The search covers 9 crystals that contain indium. Band gap is calculated successively with RPBE in SIESTA until a value within 0.1 eV of 1.2 eV is found. Values of the mean nearest-neighbour distance, known from earlier calculations, are:

```
candidate,structure,mean nearest-neighbour distance (Å)
AlInO3,R32,2.010
In3Sb2P,I-4m2,2.790
AlGaInP3,P3m1,2.432
ScInO3,R32,2.138
InBiF4,Cmmm,2.376
AlIn2N3,Cmc2_1,2.015
GaInO3,R32,2.087
AlIn3As4,Pmm2,2.613
In4Sb3As,P-43m,2.819
```

Trend used for selection, valid for crystals that contain indium: a larger mean nearest-neighbour distance usually goes with a smaller band gap, according to earlier results. The search starts with In4Sb3As, which gives 0.0 eV. The value is too low. AlGaInP3, whose mean nearest-neighbour distance is smaller at 2.432 Å, is calculated next and gives 1.0 eV. A straight line through the last two results puts the target at a mean nearest-neighbour distance of about 2.355 Å. Of the candidates left, InBiF4 comes nearest, at 2.376 Å, and it gives 1.2 eV. This crystal fits the search, which ends after three runs.